**Screening of films with (001) faces that contain selenium for a chosen ionisation energy**

The question here is which of 11 films with (001) faces that contain selenium has an ionisation energy of 5.43 eV, within 0.10 eV. I calculated the ionisation energy for one candidate at a time with HSE06 in VASP. The geometry of each crystal comes from a prior relaxation with PBEsol. For each candidate, the band gap was already available from earlier calculations. These values are as follows.

| candidate | crystal structure | film | band gap (eV) |
|---|---|---|---|
| Zn3W3Se4O8(001) | – | 7 Å, Se at the surface | 0.70 |
| Ba2PbSe3(001) | – | 9 Å, Ba at the surface | 1.84 |
| Ti3SeO5(001) | – | 14 Å, Se at the surface | 2.64 |
| Ge3Sn3Se4O8(001) | – | 8 Å, Se at the surface | 0.76 |
| HfTiSeO3(001) | – | 7 Å, Se at the surface | 2.18 |
| Sc2SnSe2O3(001) | – | 10 Å, Se at the surface | 0.76 |
| Sr2PbSe3(001) | – | 9 Å, Sr at the surface | 1.81 |
| Mg2PbSe3(001) | – | 9 Å, Mg at the surface | 0.91 |
| SnSe(001) | rock salt | 8.9 Å | 0.53 |
| Ti2SeO3(001) | – | 9 Å, Se at the surface | 2.73 |
| Os3Se4S2(001) | – | 9 Å, S at the surface | 0.85 |

Earlier results for films with (001) faces that contain selenium show that those with a larger band gap mostly have a higher ionisation energy, and I used this to guide the choice.

I began with Ti2SeO3(001), which gave 7.27 eV. To bring the value down, I chose Mg2PbSe3(001), whose band gap is smaller at 0.91 eV. Its result was 5.47 eV. With this result inside the tolerance, this crystal is the one sought, found after two runs.